To find the biaxial strain in the (001) plane that brings the minimum direct gap of Si2N2O (Cmc2_1) to 4.66 eV (within 0.02 eV), I ran a series of PBEsol calculations with VASP. The settings available are 0, +1, +2 and +3 %. No other values can be run.

The first run, at 0 %, gives 4.94 eV.

Too high on the first try, and that try was already at one end of the range. So the remaining candidates all lie on one side, and the next run uses +1 %, giving 4.80 eV.

A straight line through the last two runs reaches the target at about +2.0 %. The nearest available setting is +2 %, which gives 4.66 eV.

The result is within the tolerance around the target, which ends the search after three runs.